Finding a crystal with a chosen minimum direct gap among crystals that contain phosphorus

We have 8 crystals that contain phosphorus, and we want to find one with a minimum direct gap of 1.9 eV, within 0.1 eV. The minimum direct gap is calculated with r2SCAN in the unnamed plane-wave code, one candidate at a time. Earlier calculations give us the formation energy of every candidate. These values are collected in the following table.

| candidate | formation energy (eV/atom) |
|---|---|
| K4ZnP2 (R-3m) | -0.527 |
| RbPH2O4 (I-42d) | -1.951 |
| AlGa2As2P (Pm) | -0.535 |
| Zr3Sn3P5N3 (P-6) | -0.394 |
| Al3B2AsP4 (R3m) | -0.286 |
| Al2In3P5 (I-4m2) | -0.505 |
| InHgPSe (R3m) | -0.333 |
| AlGa2AsP2 (Imm2) | -0.563 |

Earlier results for crystals that contain phosphorus show that those with a higher formation energy mostly have a smaller minimum direct gap. We can use this to guide our choice among the candidates. First we take K4ZnP2, for which the minimum direct gap is 1.4 eV. Since the value is too low, a crystal with a lower formation energy is chosen next. This is AlGa2AsP2, with -0.563 eV/atom, and it gives 2.2 eV. To bring the value down, a crystal with a higher formation energy is needed. AlGa2As2P, with a formation energy of -0.535 eV/atom, gives 1.7 eV. Here the search stops without a result. If we follow the rule that guided it and look at the values gathered so far, the formation energy we are after should be between -0.563 eV/atom and -0.535 eV/atom. No untried candidate sits inside those bounds. Of all the crystals we computed in three runs, AlGa2As2P came closest, with a value of 1.7 eV.